### Finding the biaxial strain in the (11-20) plane that gives Zn3TeSeS (P3m1) the wanted density

Here the target is a density of 4.90 g/cm³ for Zn3TeSeS (P3m1), within 0.01 g/cm³, and the quantity we vary is the biaxial strain in the (11-20) plane. Calculations are done with SevenNet-l3i5 in SevenNet. Keep in mind that calculations are available only at -3, -1.5, 0, +1.5 and +3 %, so the answer has to be one of these settings.

The calculation at +1.5 % comes out at 4.85 g/cm³. So far the result is too low. Recall that stretching a crystal usually lowers its density. Following that, we try 0 % next and obtain 4.92 g/cm³. No setting meets the tolerance. The target of 4.90 g/cm³ lies between the results for 0 % and +1.5 %, which are neighbouring settings, but neither result is close enough. The closer of the two is 0 %, with 4.92 g/cm³. A straight line between the two results reaches 4.90 g/cm³ at about +0.4 %.